The task: find the strain along [111] under uniaxial stress at which Lu3ScSb4 (Pm-3m) has a volume per atom of 26.60 Å³, to within 0.02 Å³. Each run is a PBEsol calculation in VASP 6.6.1. The choice is limited to -3, -1.5, 0, +1.5 and +3 %, the only settings at which runs can be made.

We start at -1.5 % and get 26.33 Å³.

Because stretching a crystal usually gives it more volume, a value that is too low points to +1.5 %. That run gives 26.46 Å³.

From the last two runs, a linear estimate puts the target at about +4.7 %. At +3 %, the nearest available setting, the result is 26.60 Å³.

That is close enough to 26.60 Å³, so we stop.